## Matching a wanted minimum direct gap within crystals of space group Cmmm

Among 12 crystals of space group Cmmm, we look for a minimum direct gap of 4.1 eV within 0.1 eV, calculating one candidate after another with r2SCAN+rVV10 in VASP. The crystal structures had been relaxed with PBEsol before these calculations. The table below lists the mean atomic mass of each candidate, which is already known:

| candidate | mean atomic mass (u) |
|---|---|
| La3ScAl2O9 | 43.98 |
| ZrHfO4 | 55.62 |
| GeSn3O8 | 46.40 |
| HfSiO4 | 45.10 |
| GeTeO4 | 44.04 |
| MgZnH2F2 | 21.62 |
| SnTeO4 | 51.72 |
| SrZnH2F2 | 32.17 |
| ZrHf3O8 | 62.89 |
| SiTeO4 | 36.61 |
| W2MoO9 | 50.64 |
| TiTeO4 | 39.91 |

In earlier results for crystals of space group Cmmm, the mean atomic mass and the minimum direct gap mostly rose together, with a higher mean atomic mass matching a larger minimum direct gap. This informs which candidate comes next.

The calculation for HfSiO4, the first candidate, yields a minimum direct gap of 2.4 eV. The value is short of the target, so we pick ZrHf3O8, whose mean atomic mass is higher at 62.89 u. The calculation gives 4.0 eV. That meets the target of 4.1 eV within the tolerance. The search ends here, after two runs.